### Finding the pressure that gives Al6CuPt2 (P-3m1) the wanted mean nearest-neighbour distance

This search looks for the pressure at which the mean nearest-neighbour distance of Al6CuPt2 (P-3m1) equals 2.478 Å, with a tolerance of 0.002 Å. The calculations are done with r2SCAN in VASP 6.6.1. Runs can be performed at 0, 2, 4 and 6 GPa and at no other settings.

Starting at 4 GPa, the calculation returns 2.492 Å.

So far the result is too high. It is known that pressure usually brings the atoms closer together. The search therefore moves to 6 GPa, which gives 2.479 Å. This meets the tolerance. The search is complete.